# Workflow record: minimum optical phonon frequency of SiS2 (P2_1/c) controlled by pressure

The aim was to find the pressure at which the minimum optical phonon frequency of SiS2 (P2_1/c) reached 96.78 cm⁻¹, within 1.00 cm⁻¹. Calculations with rVV10 in VASP 6.6.1 were used to answer this. The set of settings at which runs could be made was restricted to 0, 2, 4 and 8 GPa.

The first run, at 8 GPa, gave 101.92 cm⁻¹. A value that was too high came from the first run, which had used the setting at the end of the range. The search therefore continued with 2 GPa on the only side left, and this run gave 89.80 cm⁻¹. From the last two runs, a linear estimate placed the target near 5.5 GPa. The nearest available setting, 4 GPa, gave 96.20 cm⁻¹. With the result within the tolerance around the target of 96.78 cm⁻¹, the search was complete after three runs.